At what share of In replaced by Ga does the film height of InS (single layer) come to 4.627 Å, within a tolerance of 0.030 Å? This is settled by calculations at the PET-MAD-S 1.6+D3(BJ) level in UPET 0.3.1. Calculations are, however, available only at 0, 33.3, 50, 83.3 and 100 %, so the answer must be drawn from these settings alone.

A first calculation at 33.3 % produces 4.982 Å.

As the value is above the target and the direction is not yet known, a second point is taken at 50 %, giving 4.903 Å.

The last step went in the right direction but not far enough, so the next run is at 83.3 %, further on. It gives 4.698 Å.

A straight line through the last two runs reaches the target at about 95 %. The nearest available setting is 100 %, which gives 4.610 Å.

The target of 4.627 Å is thereby met to within the tolerance, and the search stops here.

The calculations just described are summarised, run by run and in the order performed, in the following table.

<table>
<tr><th>share replaced (%)</th><th>height (Å)</th></tr>
<tr><td>33.3</td><td>4.982</td></tr>
<tr><td>50</td><td>4.903</td></tr>
<tr><td>83.3</td><td>4.698</td></tr>
<tr><td>100</td><td>4.610</td></tr>
</table>